Which of 12 crystals of space group P-3m1 has a band gap of 5.65 eV, to within 0.40 eV? We calculate the band gap for one candidate at a time, using HSE06 in VASP. The crystal structures used here had been relaxed beforehand with another method, PBEsol.

For each candidate we already know the mean atomic mass, as shown in the following table.

| candidate | mean atomic mass (u) |
|---|---|
| SiGe | 50.4 |
| Y2O3 | 45.2 |
| Cs2ZrF6 | 52.3 |
| Cd3Te2Se | 111.9 |
| Ba2NiPtSe6 | 100.2 |
| LaLuO3 | 72.4 |
| Cd3TeSe2 | 103.8 |
| Cs2ScCuCl6 | 58.7 |
| Cs6Cu2SO | 97.3 |
| Cs2HfF6 | 62.0 |
| MgZnCdO3 | 41.7 |
| Cs2TiF6 | 47.5 |

For crystals of space group P-3m1, earlier results indicate that mean atomic mass and band gap mostly run against each other. A higher mean atomic mass tends to mean a smaller value of band gap, and we let this steer the search. First we calculate Cs2HfF6 and obtain a band gap of 9.69 eV. This is too high, so we turn to a crystal with a higher mean atomic mass: Cs6Cu2SO, whose mean atomic mass is 97.3 u. It gives 2.40 eV. We are below the target and therefore move to a lower mean atomic mass. For LaLuO3, at 72.4 u, we find 5.61 eV. With this result the search ends, since the crystal matches the target of 5.65 eV.